For TiPtSi (Pnma), the thickness of a film with (010) faces is to be found at which the work function equals 4.749 eV to within 0.008 eV. The question is answered by calculations with PBEsol, using the unnamed plane-wave code. No settings other than 3.8, 5.7, 7.6 and 9.4 Å were considered in the calculations.

First, a run at 7.6 Å is performed, giving 4.729 eV. The result lies below the target. To find the direction, a second run is performed at 3.8 Å, which yields 4.535 eV. The last step went the wrong way, so 9.4 Å, on the other side, is taken next. It gives 4.748 eV. The target 4.749 eV is thereby reached within the tolerance, and no further runs were made.